The 9 crystals that contain tin considered here are calculated one at a time with PBE in VASP, until one gives a bulk modulus of 59 GPa within 4 GPa. Values of the volume per atom from earlier calculations are given for each candidate in the table below.

```
candidate                  volume per atom (Å³)
BeCdSn2P4 (I-4)                          22.972
Sn4PbSe5 (I4/mmm)                        28.240
Ba2SnO4 (I4/mmm)                         17.126
CaSnO3 (cubic perovskite)                13.447
SrCaSn2O6 (P4/mmm)                       13.669
Sn4As3P (Pm-3m)                          23.882
Si6GeSn5 (P3m1)                          26.831
NiCuAgSn (F-43m)                         15.448
ScSn3As4 (Pm-3m)                         23.700
```

Within crystals that contain tin, earlier work shows that a lower bulk modulus is mostly found together with a larger volume per atom, and candidates are chosen accordingly.

SrCaSn2O6 is taken first. Its bulk modulus is 145 GPa.

With the result above the target, Sn4PbSe5 follows, having a volume per atom of 28.240 Å³, which is larger. Its result is 48 GPa.

Drawing a straight line through the two latest results gives a volume per atom of roughly 26.588 Å³. Si6GeSn5, with 26.831 Å³, is nearest among those remaining and returns 57 GPa.

This crystal meets the target within the tolerance and is the one sought, found after three runs.